At what shear strain between [110] and [001] does SnO2 (Fd-3m) reach a minimum direct gap of 2.540 eV, within 0.008 eV? I addressed this with a series of r2SCAN calculations in VASP. Calculations can be carried out only at the following settings: 0, +1.5, +3 and +4.5 %.

I started the search at 0 %, which gave 2.583 eV.

Starting from an extreme setting gave a value that was too high. With every remaining setting on one side, +1.5 % was tried next, and the result was 2.538 eV.

This lies within the tolerance around the target of 2.540 eV, so I ended the search after two runs.